To find the strain along [11-20] under uniaxial stress at which LaRh3 (R-3m) has a density of 10.555 g/cm³ within 0.005 g/cm³, runs at several settings are calculated with PBEsol in VASP. Calculations are available only at -2, -1, 0, +1 and +2 %.

A first run at +1 % yields 10.534 g/cm³. So far the value is too low. It is known that stretching a crystal usually lowers its density, and this points to -1 % as the next setting. The calculation there gives 10.575 g/cm³. The last two runs, joined by a straight line, point to about 0.0 %. The nearest setting on offer is 0 %. It gives 10.555 g/cm³. The result is within the tolerance, and with that the search is complete after three runs.